The aim of this search is to find which of 12 crystals that contain sulfur has a minimum direct gap of 2.02 eV, within 0.10 eV. The minimum direct gap is calculated for one candidate at a time with PBEsol in VASP 6.6.1.

The known values of mean atomic mass for the candidates are collected in the table below.

| candidate | structure | mean atomic mass (u) |
|---|---|---|
| HgPbS2 | P3m1 | 118 |
| MgCdS2O8 | Amm2 | 27 |
| Mg3SeS2 | Cm | 36 |
| ZnGa2S4 | Cccm | 48 |
| Pb4Te2SeS | Cm | 149 |
| Zn2Sn2SeS3 | P3m1 | 68 |
| KInS2 | R-3m | 55 |
| Zn3HgTe2SeS | Cm | 95 |
| Cd2Pb3SeS4 | R3m | 105 |
| Mg3Te2S | I-4m2 | 60 |
| Cd3PbS4 | Amm2 | 84 |
| La4SeSO4 | P2/m | 73 |

Earlier results for crystals that contain sulfur show that those with a higher mean atomic mass mostly have a smaller minimum direct gap, and this guides the choice of candidates. The search started from KInS2, for which the calculated minimum direct gap is 2.13 eV. As the value is too high, the search moved to a higher mean atomic mass, taking Mg3Te2S (60 u). The outcome was 2.02 eV. The result matches the target of 2.02 eV, so this is the crystal that was looked for.